**Adjustment of biaxial strain in the (111) plane to obtain a given strain normal to the plane in RuGe (P2_13)**

At which biaxial strain in the (111) plane does the strain normal to the plane of RuGe (P2_13) come to -1.077 %, within a tolerance of 0.100 %? This is established through calculations with PBE using CP2K. Results can be obtained at -2, -1, +1 and +2 %, and at no other settings.

At -2 %, the first run produces a value of 1.315 %. The result so far is too high. The relation that a crystal that is stretched in a plane usually gets thinner across it determines the side on which the search continues, and the calculation at +1 % yields -0.585 %.

According to a linear estimate from the last two runs, the target lies at about +1.8 %. The calculation is carried out at +2 %, the nearest available setting, and produces -1.127 %. With this result the target of -1.077 % is met within the tolerance, and the search is complete.

The table that follows lists each run in the order in which it was made.

```
strain (%)	normal strain (%)
-2	1.315
1	-0.585
2	-1.127
```